Among 9 crystals of space group C2/m, a crystal with a density of 6.456 g/cm³, within 0.070 g/cm³, is sought. Each candidate is calculated in turn with PBEsol using the unnamed plane-wave code.

Each candidate is listed below with its mean atomic mass, which is already known.

```
candidate   mean atomic mass (u)
Sc2Ga2InN5                    41
CoNi2Pd                       71
SiGeSn                        73
YSc2In2N5                     48
NaGa8Ag                       69
Sc6GaN7                       31
ZrHfSi2O8                     38
Sc6AlN7                       28
Sc6InN7                       34
```

As a guide, earlier data on crystals of space group C2/m show that the density is mostly higher for those whose mean atomic mass is higher.

The calculation for Sc2Ga2InN5, chosen first, gives a density of 6.377 g/cm³. Too low. Moving to a higher mean atomic mass, the next candidate is YSc2In2N5 (48 u), with a result of 6.437 g/cm³. The search ends here, since this crystal meets the target within the tolerance.